This search covered 11 crystals of space group C2/m and sought a density of 4.9 g/cm³, within 0.3 g/cm³. Each candidate was calculated individually with PET-MAD-S 1.6 using UPET 0.3.1.

The previously known mean atomic mass of the candidates is tabulated below.

| candidate | mean atomic mass (u) |
|---|---|
| ZrTa2C3 | 81.53 |
| NbW2Si6 | 69.90 |
| GeSnTe2 | 111.63 |
| Ru3Mo5 | 97.87 |
| Ta2Cl | 132.45 |
| TiAl6W | 49.20 |
| V2Cd2O7 | 39.88 |
| Sc8TeSe7 | 65.00 |
| Hf3Ta2NbC6 | 88.53 |
| Hf2Ta3C5 | 95.99 |
| SiSn3Se8 | 84.67 |

Among crystals of space group C2/m, a higher mean atomic mass had mostly gone with a higher density in earlier results, and this was used to select the next candidate.

The calculation for Hf3Ta2NbC6, the first candidate, yielded 12.5 g/cm³. As the result was too high, V2Cd2O7 followed, with a lower mean atomic mass of 39.88 u. It gave 4.7 g/cm³. This value fell within the tolerance, so the crystal was accepted and the search was concluded.